### Strain along [001] under uniaxial stress as a means of setting the volume per atom of Cs3Rb2I3Br2 (I4/mmm)

The aim here is to find the strain along [001] under uniaxial stress for which Cs3Rb2I3Br2 (I4/mmm) has a volume per atom of 50.447 Å³, within 0.050 Å³, using PBEsol calculations in VASP 6.6.1. Runs are limited to 0, +0.8, +1.6 and +2.4 %, and no intermediate settings are available.

Starting at 0 %, we obtain 49.516 Å³. Physically, stretching a crystal usually gives it more volume. As the value so far is too low, the next run was made with +0.8 %, which yields 49.830 Å³. A linear estimate from the last two results places the target near +2.37 %. We therefore run at +2.4 %, the closest available setting, and obtain 50.469 Å³. With this, the target of 50.447 Å³ is met within the tolerance, and the search stops here.

For reference, every run discussed so far is summarised below, in the order in which it was made.

| strain (%) | volume per atom (Å³) |
|---|---|
| 0 | 49.516 |
| 0.8 | 49.830 |
| 2.4 | 50.469 |